Among 12 crystals of space group Imm2, one with a mean nearest-neighbour distance of 2.68 Å is sought. The tolerance is 0.03 Å. Candidates are calculated one after the other with r2SCAN in VASP.

Known values of the mean atomic mass for the candidates are these.

```json
[
  {"candidate": "Au2GeTe3", "mean atomic mass (u)": 142},
  {"candidate": "Zn2CdSe2S", "mean atomic mass (u)": 72},
  {"candidate": "SiCO4", "mean atomic mass (u)": 17},
  {"candidate": "In3AsP2", "mean atomic mass (u)": 80},
  {"candidate": "AlIn4As4P", "mean atomic mass (u)": 82},
  {"candidate": "RuRe3", "mean atomic mass (u)": 165},
  {"candidate": "Sr2CdWO6", "mean atomic mass (u)": 57},
  {"candidate": "GaIn2SbN2", "mean atomic mass (u)": 75},
  {"candidate": "TaNbAs2", "mean atomic mass (u)": 106},
  {"candidate": "Bi3N5", "mean atomic mass (u)": 87},
  {"candidate": "TiSi4C5", "mean atomic mass (u)": 22},
  {"candidate": "Al3SbP2", "mean atomic mass (u)": 44}
]
```

Earlier results cover crystals of space group Imm2. In them, a larger mean nearest-neighbour distance usually accompanies a higher mean atomic mass. That trend guides which candidate comes next.

The search starts with Bi3N5. The result is 2.19 Å. The result is below the target. So a crystal with a higher mean atomic mass comes next: Au2GeTe3, at 142 u. It yields 2.67 Å. It matches the target of 2.68 Å. The search stops after two runs.